**Looking through silver-doped crystals that contain silicon for a given substitution energy**

The goal is a substitution energy of 1.86 eV, within 0.10 eV, found among 12 silver-doped crystals that contain silicon. The substitution energy of each candidate is calculated in turn with PET-OMat-S in UPET. From earlier calculations, we already know the change in volume per atom of every candidate. The table lists them.

```
candidate  crystal structure                      defect  change in volume (%)
Ni2Si                   Pnma  Ag-doped, cell of 24 atoms                   3.2
NiPdSi2               Pmn2_1  Ag-doped, cell of 32 atoms                   0.8
BaPtSi3                 I4mm  Ag-doped, cell of 25 atoms                   1.4
Pt4Si3Ge                  Pm  Ag-doped, cell of 32 atoms                   0.8
PdPt3Si2                C222  Ag-doped, cell of 24 atoms                   1.0
NiSi2               fluorite  Ag-doped, cell of 24 atoms                   1.3
MgSiP2                 I-42d  Ag-doped, cell of 40 atoms                  -0.2
ScAuSi                 P-6m2  Ag-doped, cell of 24 atoms                   0.1
SiO2                P4_2/mnm  Ag-doped, cell of 24 atoms                   6.4
RuSi               CsCl type  Ag-doped, cell of 32 atoms                   1.7
CoSi2               fluorite  Ag-doped, cell of 24 atoms                   4.1
Co3NiSi8               Pm-3m  Ag-doped, cell of 48 atoms                   2.0
```

We can use a trend seen before in silver-doped crystals that contain silicon: a larger change in volume per atom mostly comes with a higher substitution energy. It points to the next candidate.

1. Candidate one is Ag-doped MgSiP2, which gives 1.54 eV.
2. The value falls short, so we pick Ag-doped ScAuSi, with a larger change in volume per atom of 0.1 %. Its result is 0.93 eV.
3. The rule of thumb fails for Ag-doped ScAuSi, whose result moved away from the target. The change in volume per atom is clearly not the whole story. Since the result is too low, we turn to Ag-doped Pt4Si3Ge, which has a larger change in volume per atom (0.8 %). It gives 1.89 eV.

Found it after three runs. The search ends.